This search goes through 13 crystals of space group Pm-3 to find one with a bulk modulus of 287.1 GPa, within 4.0 GPa. The bulk modulus is calculated for one candidate at a time, using PET-OMAD-S in UPET 0.3.1.

From previous calculations, we already know the formation energy of every candidate. They are listed below.

```
candidate  formation energy (eV/atom)
PtRhMo6                        -0.058
Mo6SnAs                        -0.020
Nb6SnSb                        -0.277
Ta6AlPt                        -0.309
Mo6SiGe                        -0.288
TiPtMo6                        -0.102
TaW7                            0.111
GaMo6As                        -0.160
PtMo6Si                        -0.282
PtIrMo6                        -0.104
Nb6IrSn                        -0.288
Ta6SnSb                        -0.123
CuPtMo6                        -0.011
```

The choice is guided by a trend seen in earlier results for crystals of space group Pm-3: the ones with a higher formation energy mostly have a higher bulk modulus. First up is Ta6AlPt, with a bulk modulus of 194.7 GPa. To bring the value up, we choose a crystal with a higher formation energy, namely CuPtMo6 (-0.011 eV/atom). The result is 250.3 GPa. That is too low. The next candidate, TaW7, has a higher formation energy (0.111 eV/atom) and gives 286.3 GPa. This is close enough to the target of 287.1 GPa, so the search ends with this crystal after three runs.